Searching over strain along [100] under uniaxial stress for a target uniaxial stress in Zr2HfNbO8 (Pmm2)

The aim here is to find the strain along [100] under uniaxial stress that gives Zr2HfNbO8 (Pmm2) a uniaxial stress of -7.8 GPa, within 0.8 GPa. I ran the calculations with PBEsol in Quantum ESPRESSO. The settings are limited to -3, -1.5, +1.5 and +3 %, so any run has to use one of them.

The search began at -1.5 %, with a result of -4.1 GPa. The value so far is too high. Since more stretching needs more tensile stress, I moved to -3 %, which gave -8.3 GPa. This run meets the target. The answer is -3 %, with -8.3 GPa, found in two runs. Interpolating between the runs, I estimate that exactly -7.8 GPa would be reached at about -2.82 %.